In this example we search for a value of the pressure. At that value, the lattice parameter c of ZnH6C2 (P2_1/c) should be 7.16 Å, give or take 0.04 Å. We use rVV10 in the unnamed code for every run. Only the following settings can be chosen for a run: 0, 1, 2 and 3 GPa.

At 1 GPa, the first calculation yields 7.41 Å.
The current value is too high. Here the physics helps, since pressure usually shortens the lattice parameters. The next setting is therefore 2 GPa. It gives 7.26 Å.
Let us use a straight line through the last two results. It suggests about 2.7 GPa. The closest setting we can run is 3 GPa. The result there is 7.08 Å.
The search ends without a match. The target is 7.16 Å. It lies between the results for 2 GPa and 3 GPa, which are neighbouring settings. Neither result is within the tolerance. 3 GPa comes closest, with 7.08 Å. By linear interpolation, the target would be reached at about 2.6 GPa.